### Tuning the minimum direct gap of Ga2SeS (P6_3mc) by strain along [1-100] under uniaxial stress

Target: minimum direct gap of Ga2SeS (P6_3mc) equal to 1.02 eV, tolerance 0.02 eV. Variable: strain along [1-100] under uniaxial stress. Method: PBE+D3(BJ). Program: VASP. Runs are available only at the following settings: -2, -1, 0, +1 and +2 %.

First run: setting 0 %, result 1.20 eV.

This is above the target. One run does not show in which direction to move, so a second run is made at -2 %. It gives 1.36 eV.

From a linear estimate the target lies at about +2.2 %. At +2 %, the nearest available setting, the value is 1.02 eV.

This meets the target within the tolerance, which concludes the search.